Our aim is a band gap of 1.547 eV for H11C23S2O2F5 (P-1), within 0.005 eV, by choosing the pressure. We find the right setting through rVV10 calculations done with the unnamed code. Calculations can be run only at the settings 0, 0.5, 1, 1.5 and 2 GPa.

At 0 GPa, the first calculation yields 1.572 eV. Too high at the first, end-of-range setting. That leaves settings on one side only. The next, 1 GPa, gives 1.512 eV. If we draw a straight line through the last two results, it meets the target near 0.42 GPa. We therefore run at 0.5 GPa, the closest available setting, and obtain 1.549 eV. The result is within the tolerance of the target value, so no further runs are needed. In total the search took three runs.